We look for the biaxial strain in the (001) plane at which Ti2SiC (Pmm2) has a mean nearest-neighbour distance of 2.274 Å. A deviation of up to 0.001 Å is accepted. Each run is a PBEsol calculation with VASP 6.6.1. Only the settings 0, +0.8, +1.6 and +2.4 % are available for runs.

Run 1 is at 0 % and gives 2.261 Å. The last result is too low. The relevant physics is that stretching a crystal usually moves its atoms apart. +1.6 % lies on the side this suggests. Its result is 2.270 Å. Drawing a straight line through the last two results gives about +2.31 %. The next run is at +2.4 %, the nearest option. The result is 2.274 Å. The result falls within the tolerance. The search is done, with three runs in total.